We search among 11 crystals that contain oxygen for one with a density of 9.0 g/cm³. A difference of 0.1 g/cm³ is allowed. Each candidate is calculated in turn with PET-OMat-S in UPET 0.3.1. We start from the mean atomic mass, which is known for all candidates:

| candidate | structure | mean atomic mass (u) |
|---|---|---|
| Li12Ga4SO11 | Amm2 | 20 |
| Sr2MnFeO6 | Fm-3m | 38 |
| LuScMn2O6 | P-3m1 | 43 |
| La3Ti2N3O4 | I-4m2 | 52 |
| TiZnCO | R3m | 35 |
| InPO4 | Pnma | 35 |
| Sr2MgNb2PbO9 | P-3m1 | 49 |
| Li8NbO6 | R-3 | 16 |
| SiPbO3 | cubic perovskite | 57 |
| Cr2MoO9 | P-3m1 | 29 |
| CrCoO3 | R32 | 32 |

For crystals that contain oxygen, earlier results link mean atomic mass and density. Where the mean atomic mass is higher, the density is mostly higher too. This helps us pick candidates.

First we calculate Sr2MnFeO6. Its density is 5.3 g/cm³. Too low. We need a higher mean atomic mass, so we take SiPbO3 (57 u). It gives 8.9 g/cm³. The result is close enough to 9.0 g/cm³, and the search stops here.